Screening films that contain antimony by ionisation energy

Here the task is to find, among 13 films that contain antimony, a crystal with an ionisation energy of 4.47 eV, within 0.06 eV. The ionisation energy is calculated in SIESTA with WC, candidate by candidate. Relaxation of the crystal structures had been done with PBEsol before the present calculations. Earlier calculations give the band gap of each candidate, as listed below.

| candidate | crystal structure | film | band gap (eV) |
|---|---|---|---|
| In3SbAsP(010) | Cm | 6.5 Å | 0.4 |
| Al2SbP(11-20) | P3m1 | 4.1 Å | 1.7 |
| InBSbP(11-20) | P3m1 | 5.8 Å | 0.2 |
| GaIn4Sb5(100) | Imm2 | 9.1 Å | 0.7 |
| Y2CoAgSb2(11-20) | R3m | 9.1 Å | 0.2 |
| ZnSb(010) | Pbca | 7.7 Å | 0.6 |
| AlGa2Sb2As(010) | Imm2 | 4.2 Å | 1.2 |
| CdSbS2Br(010) | C2/m | 3.9 Å | 2.5 |
| BiSbSe3(100) | Pnma | 5.8 Å | 0.9 |
| Ga3Sb2As(100) | Imm2 | 8.4 Å | 0.8 |
| ScPdSb(110) | half-Heusler | 4.4 Å | 0.6 |
| AlGaSbAs(11-20) | P3m1 | 8.4 Å | 1.2 |
| Ga5SbAs4(11-20) | R3m | 8.1 Å | 0.9 |

Among films that contain antimony, a larger band gap has mostly gone together with a higher ionisation energy in earlier results, and the choice of candidates follows this trend.

1. For AlGaSbAs(11-20), the first candidate, the calculated ionisation energy is 4.97 eV.
2. Too high a result calls for a smaller band gap. The choice falls on GaIn4Sb5(100), whose band gap is 0.7 eV, and it gives 4.47 eV.

It is thus the crystal that was looked for.